Finding a given effective electron mass among crystals of space group R-3m

Which of 9 crystals of space group R-3m has an effective electron mass of 0.516 mₑ within 0.020 mₑ? Candidates calculated in turn with TASK using GPAW. Crystal structures were relaxed with PBEsol before these calculations. Band gap for each candidate, from earlier calculations:

| candidate | band gap (eV) |
|---|---|
| NaInS2 | 3.118 |
| RbLaS2 | 4.018 |
| KLaS2 | 3.998 |
| CuScO2 | 2.917 |
| NaInSe2 | 2.251 |
| CsLaS2 | 3.863 |
| ScGaN2 | 2.258 |
| NaInO2 | 3.834 |
| KInS2 | 3.331 |

Guide for the search: in earlier results for crystals of space group R-3m, effective electron mass mostly rises with band gap, a larger band gap going with a larger effective electron mass.

1. KLaS2 first. Result 0.799 mₑ.
2. Too high, so the search moves to a smaller band gap. CuScO2, with 2.917 eV, gives 0.695 mₑ.
3. Above target. The next candidate, NaInSe2, has a smaller band gap of 2.251 eV and returns 0.416 mₑ.
4. Below target, so larger band gap next: ScGaN2, band gap 2.258 eV, gives 0.505 mₑ.

This crystal fits. No further candidates checked.